Band gap across crystals that contain indium: locating a wanted value

Our target is a band gap of 0.343 eV, with a tolerance of 0.080 eV, somewhere among 11 crystals that contain indium. We calculate the candidates one by one with mBJ in VASP 6.6.1. The crystal structures were relaxed beforehand with PBEsol, a different method from the one used for these values. We already have the mean atomic mass for all candidates, as listed here.

| candidate | structure | mean atomic mass (u) |
|---|---|---|
| Al2InN3 | I-4m2 | 35.1 |
| LiInSn2O6 | Pmm2 | 45.5 |
| In5SbP4 | I-4 | 82.0 |
| GaInN2 | R3m | 53.1 |
| Al3InP4 | P-43m | 40.0 |
| GaInHgTe4 | Ama2 | 127.9 |
| Y2ScAlIn4N8 | P3m1 | 51.3 |
| In4As3P | Amm2 | 89.4 |
| InAgO2 | P6_3/mmc | 63.7 |
| YAl2InN4 | P3m1 | 39.2 |
| Al5InAs6 | P31m | 58.3 |

In earlier results for crystals that contain indium, the band gap has mostly been smaller where the mean atomic mass is higher, so the mean atomic mass serves as a guide for picking candidates.

We start with Al5InAs6, which gives 2.209 eV. Since the value is too high, we pick GaInHgTe4, whose mean atomic mass is higher at 127.9 u. The calculation gives 0.395 eV. This is the crystal the search was looking for.